The question is this. At what thickness of a film with (001) faces does the band gap of AgCl (rock salt) reach 1.012 eV, within 0.020 eV? We answer it with PBE calculations in GPAW. Bear in mind that the runs are limited to 5.6, 8.4, 11.2 and 14 Å.

Run one, at 11.2 Å, returns 1.110 eV. That is too high. A second point is needed to see the trend. At 5.6 Å the value is 1.382 eV. This is worse, not better. So we switch to the other side, at 14 Å. There the value is 1.002 eV. At 14 Å the result, 1.002 eV, is on target. We stop here, after three runs.

Here are all the runs from this section, listed in the order they were made.

| thickness (Å) | band gap (eV) |
|---|---|
| 11.2 | 1.110 |
| 5.6 | 1.382 |
| 14 | 1.002 |